### Dependence of the volume per atom of BaAg2GeS4 (I-42m) on uniaxial strain along z

At what uniaxial strain along z does the volume per atom of BaAg2GeS4 (I-42m) come to 23.81 Å³, within 0.04 Å³? Calculations with PBE in the unnamed plane-wave code answer this. Values exist only at -3, -2.25, -1.5, -0.75 and 0 %, with no intermediate settings.

Initially, at -1.5 %, the value is 23.89 Å³.

The result is too high, and because stretching a crystal usually gives it more volume, the correction points toward -3 %. The run there gives 23.52 Å³.

With the target bracketed by -3 % and -1.5 %, a run at -2.25 % yields 23.71 Å³.

Neither -2.25 % nor -1.5 %, adjacent among the available settings, gives a result within the tolerance of the target value, although the target of 23.81 Å³ lies between them. The best available is -1.5 %, at 23.89 Å³. The straight line joining the two results meets the target at about -1.83 %.

A complete list of the runs, in the order made, follows.

| strain (%) | volume per atom (Å³) |
|---|---|
| -1.5 | 23.89 |
| -3 | 23.52 |
| -2.25 | 23.71 |